### The band gap of GaInSe2 (single layer) as a function of biaxial strain in its plane

The task is to find the biaxial strain in its plane at which GaInSe2 (single layer) has a band gap of 1.11 eV, to within 0.03 eV. Calculations with PBEsol, run in FLEUR, are used for this. The structures used here come from an earlier relaxation with PBE. The setting can take only the values -1.5, -0.75, 0, +0.75 and +1.5 %, and each run uses one of these.

Starting at 0 %, the calculation gives 1.37 eV. The value is above the target. Since a single point gives no direction, a second run follows at +0.75 %. It gives 1.24 eV. The last two results, joined by a straight line, meet the target at about +1.50 %. At +1.5 %, the available setting closest to this, the result is 1.11 eV. The target is reached within the tolerance after three runs, and the search ends here.

The following table gives the runs in the sequence in which they were carried out.

| strain (%) | band gap (eV) |
|---|---|
| 0 | 1.37 |
| 0.75 | 1.24 |
| 1.5 | 1.11 |